The question addressed here is at which pressure the band gap of HfCd4SnO8 (P2/m) reaches 0.95 eV, within 0.01 eV, and it is answered by PBEsol calculations in CP2K. Before these calculations were carried out, the crystal structures had been relaxed with a different method, r2SCAN. Calculations are available only at 0, 2.5, 5 and 7.5 GPa, so the answer can be given only in terms of these settings.

The first run, at 0 GPa, gives 0.83 eV. With the first run at one end of the range producing a value that was too low, only settings lying on one side were left to examine. Of these, 5 GPa came next, and the result was 0.91 eV. A linear estimate based on the last two runs puts the target near 7.5 GPa. Since the closest setting available is 7.5 GPa, the run is made there, with a result of 0.95 eV. This falls within the tolerance around the target of 0.95 eV, so the search closes after three runs.